### Selection by maximum zone-centre phonon frequency without LO shift within a set of crystals that contain aluminium

Among 12 crystals that contain aluminium, which one has a maximum zone-centre phonon frequency without LO shift of 718.5 cm⁻¹? The tolerance is 20.0 cm⁻¹. Candidates are calculated one after another with SevenNet-l3i5+D3(BJ) in SevenNet 0.13.0. Earlier calculations give the mean nearest-neighbour distance for every candidate. The following table lists them.

```
candidate    structure  mean nearest-neighbour distance (Å)
AlGaIn2S6           R3                                2.424
InAlSb2            R3m                                2.703
Y2Sc3AlN6           Cm                                2.177
AlInSe3             Cm                                2.510
Al5SbAs2P2        Imm2                                2.430
AlIn3Sb2P2         R3m                                2.612
Sc5Al3N8          R-3m                                2.131
Al2Ga6TeSe7       P3m1                                2.479
Al2GaInO6           R3                                1.914
AlInCu2O4         P2/m                                1.896
AlInS3              Cm                                2.371
NbAlO4           P-4m2                                1.913
```

Earlier results indicate a rule for crystals that contain aluminium. Those with a larger mean nearest-neighbour distance mostly show a lower maximum zone-centre phonon frequency without LO shift. The search relies on this rule.

We start with Al2Ga6TeSe7. The calculation gives 405.5 cm⁻¹.

The target is higher than this result. A candidate with a smaller mean nearest-neighbour distance is therefore chosen. NbAlO4, at 1.913 Å, gives 692.3 cm⁻¹.

The result falls short of the target. So we choose AlInCu2O4, whose mean nearest-neighbour distance is smaller at 1.896 Å. Its result is 718.9 cm⁻¹.

The tolerance is met by this crystal. The search took three runs in total.